The aim of this part of the work was to locate the biaxial strain in the (001) plane for which the maximum atomic spin moment of MnFeNi3Pt3 (P-4m2) equals 3.956 μB within a tolerance of 0.005 μB. The calculations were carried out with r2SCAN in VASP. Since runs are possible only at -3, -1.5, 0, +1.5 and +3 %, the answer is restricted to these values.

An initial calculation at 0 % yields 3.936 μB.
With the value below the target and only one run available, we probed the dependence with a calculation at -3 %, which gives 3.881 μB.
Drawing a straight line through the last two points suggests that the target is reached at roughly +1.1 %. At the nearest available setting, +1.5 %, the calculation yields 3.959 μB.
The result is thus within the tolerance, and the search concluded after three runs in total.

The runs described above are summarized in the following table in the sequence in which they were made.

```
strain (%)  max. spin moment of an atom (μB)
0                                      3.936
-3                                     3.881
1.5                                    3.959
```